Among 10 silver-doped crystals, which has a substitution energy of 3.118 eV, within 0.100 eV? To find out, we calculated the substitution energy of one candidate at a time with MACE-MPA-0 in MACE. The table below gives the distance to the site's neighbours for each candidate, as obtained in earlier calculations.

<table>
<tr><th>candidate</th><th>crystal structure</th><th>defect</th><th>mean distance to neighbours (Å)</th></tr>
<tr><td>Si3GeO8</td><td>Immm</td><td>Ag-doped, cell of 36 atoms</td><td>2.02</td></tr>
<tr><td>LiAl2Pd</td><td>Heusler</td><td>Ag-doped, cell of 32 atoms</td><td>2.70</td></tr>
<tr><td>MgZnO2</td><td>P3m1</td><td>Ag-doped, cell of 36 atoms</td><td>2.26</td></tr>
<tr><td>Al8CdCu3</td><td>Cmmm</td><td>Ag-doped, cell of 24 atoms</td><td>2.65</td></tr>
<tr><td>InPd</td><td>CsCl type</td><td>Ag-doped, cell of 32 atoms</td><td>2.91</td></tr>
<tr><td>Pb6Te2SeS3</td><td>P2/m</td><td>Ag-doped, cell of 24 atoms</td><td>3.19</td></tr>
<tr><td>Rh</td><td>fcc</td><td>Ag-doped, cell of 27 atoms</td><td>2.75</td></tr>
<tr><td>Ni4Si3Ge</td><td>R3</td><td>Ag-doped, cell of 32 atoms</td><td>2.70</td></tr>
<tr><td>AlMo3</td><td>Pm-3n</td><td>Ag-doped, cell of 32 atoms</td><td>2.82</td></tr>
<tr><td>TiPtSi2</td><td>Pm</td><td>Ag-doped, cell of 32 atoms</td><td>2.74</td></tr>
</table>

In earlier results for silver-doped crystals, the distance to the site's neighbours and the substitution energy mostly move in opposite directions, so that a larger distance to the site's neighbours goes with a lower substitution energy. We use this to pick candidates.

1. A first calculation for Ag-doped Ni4Si3Ge gives 2.541 eV.
2. This is below the target, so we turned to Ag-doped Al8CdCu3, whose distance to the site's neighbours of 2.65 Å is smaller. Its result is 0.507 eV.
3. The result for Ag-doped Al8CdCu3 moved away from the target, against the rule of thumb, so the distance to the site's neighbours is not all that matters here. The search continues nonetheless. Since the result is too low, we moved to a smaller distance to the site's neighbours and calculated Ag-doped MgZnO2 (2.26 Å), obtaining 3.086 eV.

This crystal therefore meets the requirement, and no further candidates need to be calculated.